In this example we search for a value of the biaxial strain in the (0001) plane. At that value, the mean nearest-neighbour distance of TiTa2NbN4 (P3m1) should be 2.197 Å, give or take 0.001 Å. We use PET-OMat-S in UPET for every run. Keep in mind that only a few settings are available. They are -0.5, 0, +0.5 and +1 %.

We begin at 0 %. The first run gives 2.188 Å. The current value is too low. Here the physics helps, since stretching a crystal usually moves its atoms apart. The next setting is therefore +0.5 %. It gives 2.192 Å.

Let us use a straight line through the last two results. It suggests about +1.12 %. The closest setting we can run is +1 %. The result there is 2.197 Å. We have hit the target within the tolerance. The search is over.